**A search over crystals of four elements for a set Young's modulus**

This example searches among 12 crystals of four elements. The goal is a Young's modulus of 55 GPa, within 6 GPa. Each run calculates one candidate with MACE-MPA-0+D3(BJ) in MACE 0.3.16. Start with what is known. Earlier calculations give the following formation energies for the candidates.

```
candidate    structure  formation energy (eV/atom)
Mg2Zn4Se5S        P3m1                      -0.883
MgCd2Te2Se          Cm                      -0.592
Sc2Zn2CdO6         R3m                      -2.410
MgZnI2Br2         Pmm2                      -1.240
Al4AsP3O16         I-4                      -2.653
CdBiClO2        P2_1/m                      -1.419
MgZn2CdO4          R3m                      -1.753
MgZnCdO3        Cmc2_1                      -1.851
Li2NbBiO6          R-3                      -2.030
ZrSn2Se3S3          Cm                      -0.784
Zn3Be2Se2S3        R3m                      -0.807
NaLaTi2O6       P4/mmm                      -3.264
```

Among crystals of four elements, a higher formation energy mostly goes with a lower Young's modulus. This is known from earlier results, and it guides our choice. Start with MgZnCdO3. Its Young's modulus is 80 GPa. The value exceeds the target. Next is CdBiClO2, with a higher formation energy, namely -1.419 eV/atom. The calculation gives 55 GPa. With 55 GPa, CdBiClO2 meets the target. The search is over after two runs.